Matching a target mean nearest-neighbour distance within a set of crystals that contain palladium

The task is to find, among 10 crystals that contain palladium, a crystal with a mean nearest-neighbour distance of 1.5913 Å, within 0.0300 Å. Each candidate is calculated in turn with PBEsol in VASP.

We already have the mean atomic mass for all candidates, as listed below.

```
candidate   structure  mean atomic mass (u)
MnCoPdPt         Pmmm                 103.8
MnFePd3Pt3       P2/m                 126.9
PdGeO2         P4/mmm                  52.8
Au3PdSb          P2/m                 163.8
NiPd2IrSi4         Pm                  72.0
CsK3Pd2Cl8       Fmmm                  53.3
PdC6           P6/mmm                  25.5
PdP2             C2/c                  56.1
Ca2AgPd2         Immm                  80.2
In2Pd          I4/mmm                 112.0
```

Earlier results give us a hint for crystals that contain palladium. Those whose mean atomic mass is higher mostly have a mean nearest-neighbour distance that is larger, so we pick candidates with that in mind.

First up is NiPd2IrSi4. Its mean nearest-neighbour distance is 2.3675 Å.

With the result above the target, the next choice is PdC6, which has a lower mean atomic mass of 25.5 u. Its result is 1.5751 Å.

That meets the target of 1.5913 Å, and this crystal is the one we were after.